The aim is to find the strain along [1-100] under uniaxial stress that gives MoTeS (R3m) a minimum direct gap of 1.322 eV, to within 0.006 eV. Runs with rVV10 in the unnamed code settle the question. Runs are available only at the following settings: -1, 0, +1 and +2 %.

The first run, at +2 %, gives 1.239 eV. The search started at one end of the range of settings. That first value was too low, so the search has to head the other way. Trying +1 % gives 1.281 eV. The last two runs, joined by a straight line, give an estimate of about 0.0 %. The next run therefore goes to 0 %, the nearest available setting, giving 1.321 eV. That is within the tolerance of the target, so the search ends after three runs in total.

Each run described above appears in the table below, in the order in which it was carried out.

```
strain (%)  minimum direct gap (eV)
2                             1.239
1                             1.281
0                             1.321
```